Which of 13 crystals of three elements has a volume per atom of 23.287 Å³, within 0.700 Å³? This is found by calculations with r2SCAN+D3(BJ) in the unnamed plane-wave code, one candidate at a time.

The candidates are listed below, with their known mean atomic mass.

```
candidate          mean atomic mass (u)
SnTeS (R3m)                        92.8
Ta2Al5Pt (P4/mmm)                  86.5
Ga2TeSe (P6_3mc)                   86.5
SbBr3O (C2/m)                      75.5
HfTiS6 (Pm)                        52.3
ZrGeO4 (Cmmm)                      38.0
In2AuSn2 (C222)                   132.8
Lu3InN4 (C2/m)                     87.0
SbAsS3 (C2/m)                      58.6
TiSeS (P6_3mc)                     53.0
MgAsSe3 (R-3)                      67.2
K3Ag3Bi2 (P-6m2)                  107.4
H8C13O (P2/c)                       8.2
```

The choice is guided by earlier results for crystals of three elements. In these, a higher mean atomic mass mostly went with a larger volume per atom.

First, ZrGeO4 is calculated. The result is 11.042 Å³. The value is too low. The next candidate, SnTeS, has a higher mean atomic mass (92.8 u). For it, 26.682 Å³ is obtained. From a straight line through the last two results, about 80.9 u is expected for the mean atomic mass. SbBr3O is nearest among those left, with 75.5 u. It gives 25.223 Å³. By a linear estimate, a mean atomic mass of about 52.5 u is needed. The closest remaining candidate is HfTiS6 (52.3 u). The result is 19.437 Å³. A straight line through the last two results puts the target at a mean atomic mass of about 67.7 u. Of the crystals left, MgAsSe3 comes nearest, with 67.2 u. It gives 24.699 Å³. A linear estimate points to a mean atomic mass of about 63.2 u. Among the remaining crystals, SbAsS3 is closest (58.6 u). For it, 23.770 Å³ is found. The crystal sought has therefore been found.